Finding the share of Si replaced by C that gives Si3GeSn2N8 (Pm) a chosen lattice parameter c

Which share of Si replaced by C yields a lattice parameter c of 8.0246 Å (within 0.0300 Å) for Si3GeSn2N8 (Pm)? We answer with PBE calculations in VASP 6.6.1. Only 0, 33.3, 66.7 and 100 % are available as settings for the runs.

We begin with 0 %. The result is 8.0780 Å. The run at the extreme setting returns a value above the target. This leaves settings on one side only, and the next candidate there is 33.3 %. It yields 8.0124 Å. We accept this result, since it falls within the tolerance around the target 8.0246 Å. The search ends after two runs. If we interpolate between the runs, the value reaches exactly 8.0246 Å at about 27.1 %.